## How the volume per atom of Al4AsP3 (Cm) responds to strain along [010] under uniaxial stress

This search looks for the strain along [010] under uniaxial stress that brings the volume per atom of Al4AsP3 (Cm) to 20.940 Å³. A deviation of up to 0.020 Å³ is accepted. All runs use MACE-MPA-0 in MACE. Only the settings -3.6, -2.4, -1.2 and 0 % were available for the runs.

We begin at 0 %. The result is 21.270 Å³.

The result so far is too high. It is known that stretching a crystal usually gives it more volume. The next run therefore uses -1.2 %. It gives 21.162 Å³.

A linear estimate from the last two points puts the target near -3.7 %. We run at -3.6 %, the closest setting available. The result is 20.930 Å³.

The tolerance is met, and the search stops after three runs.